To identify which of 14 crystals of space group P-3m1 has a maximum zone-centre phonon frequency without LO shift of 145.1 cm⁻¹ within 20.0 cm⁻¹, we calculate the candidates one at a time with PBEsol in VASP 6.6.1. Earlier calculations report the bulk modulus of all candidates, and the table below summarises these values.

<table>
<tr><th>candidate</th><th>bulk modulus (GPa)</th></tr>
<tr><td>YIn5N6</td><td>175.3</td></tr>
<tr><td>Sc2GaInO6</td><td>167.8</td></tr>
<tr><td>BaMgAg2P2O8</td><td>99.6</td></tr>
<tr><td>CdPb2S3</td><td>67.4</td></tr>
<tr><td>LiGaS2</td><td>59.8</td></tr>
<tr><td>MnFeTe2</td><td>77.5</td></tr>
<tr><td>FeCo2Si6</td><td>193.4</td></tr>
<tr><td>K2AgBr3</td><td>23.9</td></tr>
<tr><td>Zr2HfN3</td><td>275.2</td></tr>
<tr><td>Sr2CaBi2</td><td>30.4</td></tr>
<tr><td>CsRbI2</td><td>10.3</td></tr>
<tr><td>Ba2MgS3</td><td>52.9</td></tr>
<tr><td>Hf2TiSi3</td><td>122.9</td></tr>
<tr><td>CaBe2As2</td><td>75.0</td></tr>
</table>

For crystals of space group P-3m1, earlier results link a higher bulk modulus to a higher maximum zone-centre phonon frequency without LO shift in most cases, which directs the search.

The first candidate, CsRbI2, gives 81.8 cm⁻¹. To bring the value up, we select Sr2CaBi2, whose bulk modulus of 30.4 GPa is higher, and obtain 134.1 cm⁻¹. This crystal meets the requirement, and no further candidates need checking.